# Setting biaxial strain in the (10-10) plane to reach a given Fermi velocity in WMoN2 (P-3m1)

The biaxial strain in the (10-10) plane giving WMoN2 (P-3m1) a Fermi velocity of 7.543 ×10⁵ m/s (within 0.020 ×10⁵ m/s) is sought. Each run uses PBEsol in VASP. Runs are available only at -1, 0, +1 and +2 %.

Start at +1 %. Result: 7.303 ×10⁵ m/s.

Too low. One run does not show the direction, so a second run at 0 %: 7.474 ×10⁵ m/s.

Still short of the target. Further on at -1 % gives 7.553 ×10⁵ m/s.

That meets the tolerance. No further runs needed.

Interpolated setting for exactly 7.543 ×10⁵ m/s: about -0.87 %.